Screening crystals of space group I-42m for a chosen value of the Debye temperature

Which of 15 crystals of space group I-42m has a Debye temperature of 119.5 K, within 8.0 K, is settled here by calculating the candidates one after another with PET-OMAD-S in UPET. The following table gives the known mean atomic mass of every candidate.

```
candidate   mean atomic mass (u)
AlGa2InP4                   50.6
Mg2AlAuTe4                  97.9
NbCu3S4                     51.5
NbCu3Se4                    74.9
Cu2HgBr4                    92.5
SrLi2GeS4                   37.8
BeAg2SnSe4                  82.4
ZnCu2PbS4                   66.0
InCd2AgSe4                  95.4
Al3GaSb4                    79.7
VCu3S4                      46.2
AlCd2AgSe4                  84.4
In4SbAsP2                   89.7
Cs2HgSnTe4                 136.9
NbCu3Te4                    99.2
```

Within crystals of space group I-42m, earlier results show that the Debye temperature is mostly lower where the mean atomic mass is higher. This tendency guides the selection.

1. With NbCu3Te4 as the first candidate, the result is 150.0 K.
2. The result is too high, so the next candidate should have a higher mean atomic mass: Cs2HgSnTe4, at 136.9 u, which gives 117.4 K.

Since the result is close enough to the target of 119.5 K, this is the crystal sought, found after two runs.